## Si3Sn2C5 (Cm): volume per atom controlled by strain along [010] under uniaxial stress

Which strain along [010] under uniaxial stress gives Si3Sn2C5 (Cm) a volume per atom of 12.78 Å³, to within 0.02 Å³? MACE-MPA-0 runs in MACE settle this. The accessible settings are limited to -2.4, -1.2, 0, +1.2 and +2.4 %.

First run: 0 %, giving 12.61 Å³. So far the value is too low, and stretching a crystal usually gives it more volume. Hence the next run uses +1.2 %. Result: 12.69 Å³. The last two runs give a linear estimate of about +2.5 %. At +2.4 %, the nearest available setting, the result is 12.77 Å³. The result is close enough to 12.78 Å³, and the search is complete after three runs.